**Choice of strain along [11-20] under uniaxial stress for a set volume per atom of WMoS4 (P-6m2)**

This entry seeks the strain along [11-20] under uniaxial stress at which WMoS4 (P-6m2) has a volume per atom of 17.447 Å³. A deviation of 0.020 Å³ is accepted. The runs use PBE+D3(BJ) in GPAW 26.7.0. The permitted settings are -2, -1, 0, +1 and +2 %. Runs at other settings are not possible.

The search starts at 0 %. The value there is 17.330 Å³. It is known that stretching a crystal usually gives it more volume. The value reached so far is too low. The next run therefore uses +2 %. Its result is 17.550 Å³. A linear estimate from the last two runs puts the target near +1.1 %. The run is made at +1 %, the closest setting. The result is 17.441 Å³. The tolerance is met. The search is complete after three runs.